Target: a band gap of 0.6 eV (tolerance 0.1 eV) for VWO5 (Pmn2_1), adjusted through the biaxial strain in the (001) plane. Method: LAK, VASP 6.6.1. The structures used in these calculations had previously been relaxed with r2SCAN. The computed settings are restricted to -2.4, 0, +1.2 and +2.4 %.

The initial calculation at 0 % yields 0.3 eV.

Too low. With only one run, the direction is unknown, so −2.4 % was tried next. The result is 0.0 eV.

A straight line through the last two runs reaches the target at about +2.4 %. The nearest available setting is +2.4 %, which gives 0.8 eV.

A linear estimate based on the last two runs gives about +1.2 %. Of the available settings, +1.2 % is closest. It yields 0.6 eV.

The deviation from the target of 0.6 eV is within the tolerance, and the search ends after four runs.